# Search over biaxial strain in the (001) plane for a target band gap in MgSiO3 (Cmcm)

At which biaxial strain in the (001) plane does the band gap of MgSiO3 (Cmcm) come to 5.509 eV, within 0.030 eV? We answer this with calculations using LDA in Quantum ESPRESSO 7.5. The crystal structures stem from an earlier relaxation with HSE06. The setup permits runs at -3, -2, -1 and 0 %. No intermediate or further settings enter the calculation.

The first run, at 0 %, gives 5.167 eV.

The first run uses the outermost setting and returns a value that is too low, so every remaining candidate lies on one side of it. The next run uses −1 % and gives 5.343 eV.

A straight line through the two latest runs points to about −1.9 %. The closest available setting, −2 %, returns 5.515 eV.

This is close enough to the target of 5.509 eV, and the protocol ends after three runs.